The question addressed here is the biaxial strain in the (001) plane needed for the volume per atom of YZn (CsCl type) to reach 22.234 Å³ within 0.050 Å³. It is answered by PBE calculations run in SIESTA. Calculations are available only at -2, -1, 0, +1 and +2 %.

A first calculation at +1 % yields 22.691 Å³. It is known that stretching a crystal usually gives it more volume. Given a result that is too high, the search continued with -1 %, which gave 22.201 Å³. With this result inside the tolerance, the search is complete.